I wanted to find the pressure at which LaAlCu2O4 (C2/m) has a mean nearest-neighbour distance of 1.8725 Å (tolerance 0.0020 Å), so I ran SevenNet with SevenNet-l3i5+D3(BJ) at several settings. Runs are possible only at 0, 2.5, 5 and 10 GPa.

I started at 2.5 GPa and got 1.8951 Å.

The value so far was too high. Since pressure usually brings the atoms closer together, I knew which side to go to, and the next run at 10 GPa gave 1.8732 Å.

That falls within the tolerance, so I did not need further runs. It took two runs in all.